The task is to locate the share of Ti replaced by Sn for which the lattice parameter a of TiSe (Pnma) equals 6.56 Å, with a tolerance of 0.02 Å. All runs use PET-OMAD-S in UPET. Because the runs were restricted to 0, 6.25, 12.5 and 25 %, intermediate settings are not considered here.

For the first run, at 25 %, the value obtained is 6.80 Å. Because the opening run at the extreme end of the range already produced a value above the target, the search could move in one direction only. At 6.25 % the result was 6.49 Å. According to a linear estimate from the last two runs, the target lies at about 10.5 %. A run at the nearest available setting, 12.5 %, gives 6.60 Å. The target 6.56 Å falls between the results for 6.25 % and 12.5 %, which are adjacent settings. Both miss the tolerance. Closest: 12.5 %, at 6.60 Å. A straight line between the two results crosses the target near 10.2 %.